A band gap of 5.515 eV, within 0.020 eV, was sought for ZrO2 (P4_2/nmc) by varying the biaxial strain in the (001) plane. All runs were performed with G0W0@PBE in ABINIT 10.8.3. The geometries were taken from an earlier relaxation with PBE. Only the values -2, -1, 0, +1 and +2 % can be sampled in the calculations.

The first run, at 0 %, gave 5.470 eV. As the value was too low and the direction of change was not yet known, a second run was made at +2 %. It gave 5.030 eV. Reversing the direction, a run was made at -1 %, which yielded 5.581 eV. No setting was found to meet the target. Results for -1 % and 0 %, which are adjacent among the available settings, enclose 5.515 eV, yet both lie outside the tolerance. Linear interpolation places the target near -0.4 %. The closest result, 5.470 eV, was obtained for 0 %.